Target minimum direct gap among crystals of three elements

This page records a search among 13 crystals of three elements for a minimum direct gap of 3.404 eV, within 0.100 eV. Each candidate is calculated in turn with rSCAN in GPAW. Prior to these calculations, the structures were relaxed with PBE. The mean atomic mass is already known for each candidate and is listed below.

| candidate | structure | mean atomic mass (u) |
|---|---|---|
| HgZnTe2 | P3m1 | 130 |
| GaAlN2 | P-4m2 | 31 |
| GaInP2 | P3m1 | 62 |
| TiSiO4 | Cmmm | 23 |
| Li5HfP3 | C2/c | 34 |
| AlGa5N6 | Cm | 38 |
| Si5GeC4 | I-4 | 26 |
| Ca2PbP2 | P-4m2 | 70 |
| Ge2TeS | Cm | 76 |
| CsGaS2 | C2/c | 67 |
| SiGeO4 | Cmmm | 27 |
| GaIn2P3 | I-4m2 | 65 |
| GaIn3O6 | R3 | 51 |

Among crystals of three elements, a higher mean atomic mass has mostly been found together with a smaller minimum direct gap in earlier results. The choice of the next candidate was guided by this. For GaAlN2, the first candidate, a minimum direct gap of 3.278 eV is calculated. With the result below the target, SiGeO4 is calculated next, as its mean atomic mass of 27 u is lower. This yields 3.360 eV. With this, the sought crystal is found, and no further candidates were calculated.